The question here is at which biaxial strain in its plane the band gap of GaTe (single layer) reaches 1.49 eV, within 0.01 eV. Calculations with PBE in GPAW are used to answer it. Runs are possible at -0.75, 0, +0.75 and +1.5 % and at no other setting.

The search begins at +0.75 %. The result is 1.39 eV. The value is too low, and a single run does not indicate the direction. A second run at +1.5 % therefore follows, and it gives 1.29 eV. A linear estimate from the last two runs puts the target at about 0.00 %. We run the nearest available setting, 0 %, and get 1.44 eV. Drawing a straight line through the last two results gives about −0.50 % for the target. The closest setting that can be run is −0.75 %. It gives 1.49 eV. This is within the tolerance, so the search ends here after four runs.